The share of O replaced by S is sought at which the mean nearest-neighbour distance of YAuO2 (R-3m) reaches 2.410 Å, within 0.020 Å. This is answered by calculations with r2SCAN in the unnamed plane-wave code. Only the settings 0, 25, 50 and 100 % are available for runs.

At 50 %, a first value of 2.166 Å is obtained. The value is too low. Which way to go cannot be told from one run. A second run at 25 % gives 2.122 Å. The last change moved away from the target. So 100 % is tried instead. The result is 2.399 Å. With this, the tolerance is met after three runs. No further runs are made.